### Locating the biaxial strain in the (0001) plane at which In2Ag3Au (P-6m2) reaches a set density

We search for the biaxial strain in the (0001) plane that brings the density of In2Ag3Au (P-6m2) to 10.847 g/cm³, allowing 0.030 g/cm³, using PBEsol in GPAW. The setting can take the values 0, +1.2, +2.4 and +3.6 %, and runs at intermediate settings are not possible.

At 0 %, the first result is 11.240 g/cm³. The current result is too high, and stretching a crystal usually lowers its density. The search accordingly continues with +2.4 % and obtains 10.856 g/cm³. This is within the tolerance, so the search stops here.